### Searching crystals of three elements for a wanted transverse speed of sound

Here we search 11 crystals of three elements for one whose transverse speed of sound comes to 1.40 km/s within 0.10 km/s. Calculations with PET-OMAD-S in UPET 0.3.1 are run for one candidate at a time. The table below lists the volume per atom for each candidate, taken from earlier calculations.

| candidate | structure | volume per atom (Å³) |
|---|---|---|
| LiMgN | half-Heusler | 10.25 |
| NaZnP | P4/nmm | 18.36 |
| PtRhMo6 | Pm-3 | 15.07 |
| TiGaN2 | P4/mmm | 9.46 |
| BaHgO2 | R-3m | 23.48 |
| Ga3InN4 | Cm | 12.38 |
| ScAlN2 | R3m | 12.33 |
| CdCN2 | I-42d | 16.56 |
| HfWO4 | P-1 | 10.79 |
| CdGeAs2 | Aem2 | 25.18 |
| Cu3AgRu4 | R-3m | 13.17 |

To choose among the candidates, we relied on a trend seen in earlier results for crystals of three elements: a larger volume per atom mostly goes with a lower transverse speed of sound.

The calculation for Cu3AgRu4, the first candidate, gives 2.62 km/s.

That is too high. The next candidate should have a larger volume per atom, so we choose NaZnP, with 18.36 Å³, and obtain 2.74 km/s.

The result for NaZnP moved away from the target, against the rule of thumb. So the volume per atom is not all that counts, and we continue the search. Since we are above the target, we look for a larger volume per atom. For BaHgO2 it is 23.48 Å³, and the result is 1.41 km/s.

This crystal fulfils the target of 1.40 km/s. It is the one we were looking for, found after three runs.